To find the pressure that gives HfTiO4 (Pmn2_1) a minimum direct gap of 2.571 eV within 0.020 eV, I ran r2SCAN calculations in VASP. The structures used here were relaxed beforehand with PBE. Settings other than 0, 5, 10 and 20 GPa cannot be run.

Run one, at 0 GPa: 2.508 eV.

With the first run at the limit of the range giving a value that was too low, every remaining setting lies on one side of it. Next in line was 5 GPa, which gave 2.576 eV.

That is within the tolerance of the target, so the search ends here.